### Which of the crystals of three elements has the desired minimum direct gap?

The aim was to find, among 11 crystals of three elements, a crystal whose minimum direct gap is 6.70 eV to within 0.20 eV. Each candidate was calculated separately using HSE06@PBE in GPAW 26.7.0. The crystal structures had been relaxed with r2SCAN before these calculations. The mean atomic mass is already known for all candidates:

```
candidate	mean atomic mass (u)
GaInO3 (R3c)	46.51
Ga2InP3 (P6_3mc)	57.86
Ga5As4P (Imm2)	67.93
YNbO4 (P-4m2)	40.97
TaNbSe5 (Pmm2)	95.53
Ca2BrN (R-3m)	43.52
Rb2SiF6 (Fm-3m)	34.78
LiInS2 (I4_1/amd)	46.47
AlGaS3 (C2/m)	38.58
Y2Si2O7 (P2_1/c)	31.45
YNbO4 (C2/c)	40.97
```

The choice of the next candidate is guided by earlier results for crystals of three elements, in which a higher mean atomic mass mostly coincided with a smaller minimum direct gap. The calculation for GaInO3, the first candidate, gives 3.35 eV. The value is too low. Moving to a lower mean atomic mass, the next candidate was Y2Si2O7, with 31.45 u, and it gave 6.84 eV. This is the crystal in question, and the search ends after two runs.